**In-plane stress of HfZn2SnO6 (P2_1/c) as a function of biaxial strain in the (010) plane**

Calculations with PBEsol, performed in VASP 6.6.1, are used to determine the biaxial strain in the (010) plane at which HfZn2SnO6 (P2_1/c) attains an in-plane stress of -9.76 GPa, within 1.00 GPa. The admissible settings for a run are limited to -3, -1.5, +1.5 and +3 %.

A first calculation at +1.5 % gives a value of 4.63 GPa.

At this stage the result was too high. It is known that more stretching needs more tensile stress. Accordingly, the search moved to -3 %, where the calculated value was -10.33 GPa.

As this is within the tolerance of the target value, no further runs were made. The search required two runs.